Sequential PET-OMAD-S calculations in UPET are used to identify, among 8 crystals with the half-Heusler structure, a crystal with an isotopically pure lattice thermal conductivity at 300 K of 35.1 W/(m K) within 1.0 W/(m K).

Earlier calculations give the Debye temperature of each candidate:

```
candidate  elastic Debye temperature (K)
HfNiSn                               321
ScPtSb                               284
HfPdSi                               302
NbRhSi                               437
ScNiSb                               381
ScPdSb                               298
NbRhGe                               387
NbRhPb                               247
```

Previous results for crystals with the half-Heusler structure establish a tendency for the isotopically pure lattice thermal conductivity at 300 K to be higher where the Debye temperature is higher. The search makes use of this. Initial candidate: ScPtSb, with 12.5 W/(m K). The last value lies below the target. Moving to a higher Debye temperature, NbRhGe (387 K) is calculated, and 34.5 W/(m K) is obtained. NbRhGe meets the target with 34.5 W/(m K) (target 35.1 W/(m K)), after two runs.